Using UPET with PET-MAD-S 1.6, we calculate the formation energy of 12 crystals of space group Pm that contain lead one at a time until one comes within 0.0300 eV/atom of -0.5886 eV/atom. Earlier calculations give the mean nearest-neighbour distance of each candidate, as listed below.

| candidate | mean nearest-neighbour distance (Å) |
|---|---|
| Sn2Pb2TeSeS2 | 2.815 |
| Ba7CaPb16 | 3.264 |
| Si2Ge4SnPb | 2.477 |
| Cs4Pb4I9Br3 | 3.291 |
| Si2Pb3C3 | 1.945 |
| Si2PbN4 | 1.820 |
| Si8Ge6Sn3Pb3 | 2.501 |
| SiGe18Pb | 2.462 |
| LiAg5Pb2 | 2.927 |
| In3Ag3PbSb | 2.830 |
| SiSnPb | 2.619 |
| Si3Ge4Pb | 2.448 |

For crystals of space group Pm that contain lead, a larger mean nearest-neighbour distance has mostly gone along with a lower formation energy in earlier results. That trend guides which candidate to try. Starting with SiGe18Pb, the calculation gives 0.0452 eV/atom. The last result is too high, which points to a crystal with a larger mean nearest-neighbour distance. For In3Ag3PbSb, with 2.830 Å, we get 0.0182 eV/atom. Since the result is above the target, the next candidate should have a larger mean nearest-neighbour distance. We pick Cs4Pb4I9Br3 (3.291 Å), which gives -1.4216 eV/atom. A linear estimate through the two most recent results gives a mean nearest-neighbour distance of about 3.024 Å. Of the candidates still available, LiAg5Pb2 lies nearest at 2.927 Å, and its result is -0.0223 eV/atom. Too high, so a larger mean nearest-neighbour distance is called for. The next choice is Ba7CaPb16, at 3.264 Å, and it yields -0.5850 eV/atom. That settles it: this is the crystal the search set out to find.